Screening films with (11-20) faces for a target ionisation energy

There are 11 films with (11-20) faces. We need one with an ionisation energy of 6.5 eV within 0.1 eV. Each candidate is run separately with WC in SIESTA. Before these calculations, the structures were relaxed with PBE. From earlier calculations, the band gap of every candidate is known. It is listed below.

```
candidate          crystal structure    film  band gap (eV)
BN(11-20)                   wurtzite   6.4 Å           3.57
AgBiAsI(11-20)                  P3m1   4.3 Å           1.17
In2SbP(11-20)                   P3m1   4.4 Å           1.67
GaBP2(11-20)                    P3m1   7.1 Å           0.95
YAlO3(11-20)                    R-3c   8.0 Å           3.90
Na2TaNbO6(11-20)                 R-3  11.1 Å           2.64
MgCd2Te2Se(11-20)               P3m1   4.5 Å           2.49
MgZn2HgO4(11-20)                P3m1   6.7 Å           1.10
CaBe2CS(11-20)                  P3m1   3.4 Å           1.56
KCaCO3F(11-20)                 P-6m2   7.7 Å           4.22
AlGa2N3(11-20)                  P3m1   9.5 Å           1.79
```

The choice follows a trend seen in earlier results. For films with (11-20) faces, those with a larger band gap mostly have a higher ionisation energy.

1. Run 1 is GaBP2(11-20). The ionisation energy comes out at 5.1 eV.
2. The value falls short. A crystal with a larger band gap should help. Na2TaNbO6(11-20), at 2.64 eV, gives 6.2 eV.
3. Too low. Next is a crystal with a larger band gap: BN(11-20), at 3.57 eV. It gives 6.5 eV.

That matches the target of 6.5 eV. This is the crystal sought.